Using UPET 0.3.1 with PET-OMAD-S, we searched for the share of Y replaced by Hf that brought the Young's modulus of YB2 (P6/mmm) to 479.70 GPa, within a tolerance of 8.00 GPa. Only the settings 0, 33.3, 66.7 and 100 % were available for the calculations.

The search began at 0 %, which gave 321.46 GPa. With the first result too low at an end of the available range, all remaining candidates lay on a single side. 66.7 % was tried next and gave 440.87 GPa. Drawing a straight line through the last two points gave an estimate of about 88 %. The nearest available setting was 100 %, which gave 477.12 GPa. The result was accordingly accepted as matching the target of 479.70 GPa, and the search was stopped.